This search varies the pressure for MoP (WC type). The target is a volume per atom of 13.900 Å³, give or take 0.010 Å³. The calculations use PBEsol in GPAW. The runs are limited to 0, 1.5, 3 and 4.5 GPa.

The first run, at 0 GPa, gives 14.161 Å³. The value so far is too high. We know that pressure lowers the volume per atom. This points to 1.5 GPa as the next setting. It gives 14.071 Å³. By a linear estimate, the target lies at about 4.3 GPa. The next run is at 4.5 GPa, the nearest available setting. It yields 13.899 Å³. This result meets the target. The search stops after three runs.